For NbMoC2 (Pmm2), we look for the biaxial strain in the (001) plane at which the volume per atom comes to 11.210 Å³, allowing a deviation of 0.010 Å³. Each run uses CHGNet 0.3.0 in the chgnet package. Calculations are available only at the following settings: -0.5, 0, +0.5 and +1 %.

To start, we try 0 %, which gives 11.079 Å³. So far the result is too low. We know that stretching a crystal usually gives it more volume. Following that, the next run uses +0.5 % and yields 11.168 Å³. The last step helped but did not go far enough. At +1 % the result is 11.205 Å³. This is within the tolerance, so the search ends.

Each run described so far appears in the following table, in order of execution.

```
strain (%),volume per atom (Å³)
0,11.079
0.5,11.168
1,11.205
```